For GeS (Pnma), we look for the strain along [010] under uniaxial stress that gives a minimum direct gap of 1.629 eV, to within 0.010 eV. Each run is a G0W0@PBE calculation in VASP 6.6.1. The atomic positions and cell shapes come from an earlier relaxation with rev-vdW-DF2. The choice is restricted to -2, 0, +1 and +2 %, since these are the only settings at which a run can be made.

Starting at 0 %, we find 1.532 eV.

Too low, then. One point says nothing about direction, so we add a run at -2 % and obtain 1.465 eV.

A straight line through the last two runs reaches the target at about +2.9 %. The nearest setting available is +2 %, which gives 1.658 eV.

The last two points, joined by a straight line, reach the target at about +1.4 %. At +1 %, the nearest setting, the result is 1.588 eV.

Here the search cannot succeed. The target of 1.629 eV falls between the results for the adjacent settings +1 % and +2 %, and neither is within the tolerance. The nearer result belongs to +2 % and is 1.658 eV. A straight-line estimate puts the target at about +1.6 %.